### Setting pressure so that TiSnO3 (Amm2) has the wanted volume per atom

Question: at which pressure does the volume per atom of TiSnO3 (Amm2) reach 11.6 Å³, within 0.1 Å³? Answered with PBEsol calculations in GPAW 26.7.0. Only the settings 0, 2.5, 5 and 10 GPa are open for runs.

At 0 GPa the calculation gives 12.4 Å³. Current value: too high. It is known that pressure lowers the volume per atom. This points to 2.5 GPa as the next setting, and it gives 12.1 Å³.

From a linear estimate, the target lies at about 6.7 GPa. Running the nearest setting, 5 GPa: 11.9 Å³. On a straight line through the last two runs, the target falls at about 8.8 GPa. The run at 10 GPa, closest to that, gives 11.6 Å³. This meets the target within the tolerance, and no further runs are needed.